The search covers 12 crystals of space group P4/mmm that contain cobalt for a formation energy of −0.46 eV/atom ± 0.02 eV/atom. Each candidate is calculated separately with PBE in the unnamed plane-wave code. Earlier calculations provide the following volumes per atom for the candidates.

| candidate | volume per atom (Å³) |
|---|---|
| GaFe2Co | 12.027 |
| MnAl2Co | 12.361 |
| Lu2Ga8Co | 17.629 |
| MnFe6Co | 11.369 |
| Al2CoRh | 12.604 |
| Mn3Fe7Co4 | 11.413 |
| Mn2Fe4CoPt | 12.327 |
| FeCoNi6 | 11.019 |
| CoIrSi4 | 14.168 |
| CoMoSi4 | 14.242 |
| Co2NiRu3 | 12.511 |
| VCoSi2 | 11.811 |

For crystals of space group P4/mmm that contain cobalt, earlier results link a larger volume per atom to a lower formation energy in most cases. This trend guides which candidate comes next. Candidate one, Co2NiRu3, yields 0.30 eV/atom. Lu2Ga8Co follows, chosen for its larger volume per atom of 17.629 Å³. Result: −0.45 eV/atom. With this result inside the tolerance, this crystal is the answer. The search ends.